At which strain along [0001] under uniaxial stress does the density of Al3Pt2 (P-3m1) reach 9.81 g/cm³, within 0.01 g/cm³? To answer this, calculations with HSE06 in VASP are run at several settings. In answering it, we can draw only on calculations at -2.4, -1.2, 0, +1.2 and +2.4 %, the settings at which runs are possible.

Starting at +1.2 %, we obtain 9.79 g/cm³.

The result up to this point is too low. It is known that stretching a crystal usually lowers its density, so the setting has to be shifted accordingly, and with 0 % the calculation gives 9.85 g/cm³. Although the target of 9.81 g/cm³ lies between the results for 0 % and +1.2 %, which are neighbours among the available settings, neither result is within the tolerance, so no setting meets the requirement. The nearest is +1.2 %, giving 9.79 g/cm³. Interpolating linearly between the two suggests that the target would be reached at roughly +0.8 %.